### Search over share of Ti replaced by Sn for a chosen mean nearest-neighbour distance of TiO2 (P6_222)

Target: a mean nearest-neighbour distance of 1.9491 Å for TiO2 (P6_222), within 0.0060 Å. Calculations with SevenNet-l3i5 in SevenNet search over share of Ti replaced by Sn. Available settings for runs: 0, 33.3, 66.7 and 100 %, and none in between.

Run one: 66.7 %, with 1.8755 Å. Too low so far. With a single run the direction is unknown, so 33.3 % is tried next: 1.8305 Å. That step went the wrong way. Crossing to the other side, at 100 %, gives 1.9477 Å. That is close enough to 1.9491 Å, within tolerance, so no further run is made.